Which of 12 crystals that contain chlorine has a minimum direct gap of 7.3 eV, within 0.2 eV? Candidates are calculated one at a time with rSCAN using Quantum ESPRESSO. The input structures had been relaxed with PBEsol. The table below gives the known mean atomic mass of every candidate.

```
candidate          mean atomic mass (u)
Cs3BrCl2 (P-6m2)                  91.59
KCl (rock salt)                   37.27
LiAgCl2 (P4/mmm)                  46.43
Hg2P3Cl (C2/c)                    88.26
LiCl (rock salt)                  21.20
CsCl (rock salt)                  84.18
Cs2LiAgCl4 (P4mm)                 65.30
Li2ICl (P3m1)                     44.06
SrCaPCl (P4/mmm)                  48.53
SrCl2 (fluorite)                  52.84
Ag2ICl (P3m1)                     94.52
NaCl (rock salt)                  29.22
```

Earlier results for crystals that contain chlorine show a trend. Those with a higher mean atomic mass mostly have a smaller minimum direct gap. This trend guides the choice of candidates. The first crystal tried is SrCl2, with a minimum direct gap of 6.0 eV. The value falls short of the target. The search moves to a lower mean atomic mass. KCl has 37.27 u and gives 5.7 eV. The result for KCl moved away from the target, against the rule of thumb. So the mean atomic mass is not all that counts. The search goes on. To raise the result, LiCl is tried, with a lower mean atomic mass of 21.20 u. It gives 7.3 eV. The result is within the tolerance of the target. This crystal is the answer, found after three runs.